Our target is a band gap of 2.43 eV for GaN (wurtzite), within 0.01 eV. We vary the biaxial strain in the (0001) plane and calculate each setting with r2SCAN+D3(BJ)-ATM in the unnamed plane-wave code. We treat the settings as a discrete list: -1.5, -0.75, 0, +0.75 and +1.5 %. A run at any value outside this list is not possible.

At 0 %, our first run yields 2.39 eV. Too low. With only one run we lack a direction, so we calculate at +1.5 % and find 2.22 eV.

The value drifts the wrong way, so we switch to the other side with -0.75 % and obtain 2.43 eV. This result meets the target within the tolerance, and the search ends.